## Matching a target maximum gap near the Fermi level within point defects in crystals that contain cadmium

We search among 15 point defects in crystals that contain cadmium for a crystal with a maximum gap near the Fermi level of 0.812 eV, within 0.040 eV. We calculate the maximum gap near the Fermi level for one candidate at a time with PBEsol in the unnamed plane-wave code. Earlier calculations give the following values of distance to the site's neighbours for the candidates.

| candidate | crystal structure | defect | mean distance to neighbours (Å) |
|---|---|---|---|
| BeCdGe2P4 | I-4 | Cu-doped, cell of 40 atoms | 2.24 |
| ZnCdTe2 | P3m1 | 8.33% In | 2.85 |
| BeCd3S4 | P-43m | Bi-doped, cell of 32 atoms | 2.47 |
| CdSiAs2 | I-42d | 10% Ga | 2.52 |
| Cd2Si2As3P | C2 | Hg-doped, cell of 32 atoms | 2.61 |
| CdP2 | Pna2_1 | 12.5% Au | 2.44 |
| CdSO4 | Pmn2_1 | P-doped, cell of 24 atoms | 2.11 |
| Cd3Se2S | Cm | P-doped, cell of 36 atoms | 2.48 |
| CdCN2 | R-3m | 6.25% Ga | 2.10 |
| CdCu2SnSe4 | I-42m | Bi-doped, cell of 32 atoms | 2.76 |
| Mg2Zn3CdO6 | P3m1 | 8.33% Ga | 2.05 |
| MgZnCdO3 | Cm | Li-doped, cell of 36 atoms | 2.00 |
| Zn2CdHgS4 | P3m1 | Cu-doped, cell of 32 atoms | 2.30 |
| Cd2TeSe | P3m1 | Zn-doped, cell of 32 atoms | 2.59 |
| ScInCdO4 | R3m | F-doped, cell of 28 atoms | 2.07 |

The choice of candidates follows a trend seen in earlier results for point defects in crystals that contain cadmium. In these, a larger distance to the site's neighbours usually comes with a smaller maximum gap near the Fermi level.

For P-doped Cd3Se2S, the first candidate, the calculation gives 0.554 eV. Since the result is too low, the next candidate has a smaller distance to the site's neighbours. Cu-doped Zn2CdHgS4 (2.30 Å) gives 0.680 eV. A linear estimate from the last two results places the target near a distance to the site's neighbours of 2.11 Å. The nearest remaining candidate, P-doped CdSO4 with 2.11 Å, yields 0.990 eV. A straight line through the last two results puts the target at a distance to the site's neighbours of about 2.22 Å. Of the remaining candidates, Cu-doped BeCdGe2P4 comes closest (2.24 Å) and gives 0.818 eV. The crystal thus meets the target of 0.812 eV, and no further candidate is needed.